# The pressure at which InGeSbTe4 (I-4m2) reaches the wanted lattice parameter a

Our aim was to tune the pressure until the lattice parameter a of InGeSbTe4 (I-4m2) came within 0.010 Å of 5.843 Å. All runs were done in GPAW with PBEsol. Only the settings 0, 2, 4, 6 and 8 GPa were possible for the runs.

The run at 8 GPa comes out at 5.740 Å. Since pressure usually shortens the lattice parameters and our value was too low, it made sense to try 6 GPa next. That run gave 5.787 Å. From a straight line through the last two runs we expect the target at about 3.6 GPa. The nearest setting is 4 GPa, giving 5.839 Å. This meets the target of 5.843 Å within the tolerance, which ends the search.